Among 14 crystals of space group P3m1, one with an elastic constant C11 within 3 GPa of 124 GPa is sought. Calculations are performed with PBE+D3(BJ) in the unnamed code for a single candidate at a time.

The volume per atom of each candidate is known from earlier calculations and is listed below.

| candidate | volume per atom (Å³) |
|---|---|
| NbWTe2S2 | 21.211 |
| TiSnSeS3 | 20.744 |
| Ga3InTeSe3 | 26.964 |
| Nb2W2Se7S | 20.166 |
| VSeS | 17.386 |
| In2SeS | 27.926 |
| PtSnSe2S2 | 21.757 |
| WSnSeS3 | 20.156 |
| AlGaTe2 | 30.139 |
| Ge3SeS5 | 19.859 |
| Hf2Se3S | 23.616 |
| Re2SeS3 | 17.364 |
| Ga2In2TeSe3 | 28.189 |
| TiSeS | 19.366 |

Earlier results for crystals of space group P3m1 show that those with a larger volume per atom mostly have a lower elastic constant C11. This guides the choice of candidates.

Starting with Nb2W2Se7S, one obtains an elastic constant C11 of 173 GPa.

As the result exceeds the target, the next candidate should have a larger volume per atom. In2SeS, at 27.926 Å³, is chosen and yields 68 GPa.

A straight line through the last two results puts the target at a volume per atom of about 23.787 Å³. Of the remaining candidates, Hf2Se3S comes closest, at 23.616 Å³, and gives 124 GPa.

The search among the crystals is therefore complete, with this crystal meeting the target of 124 GPa.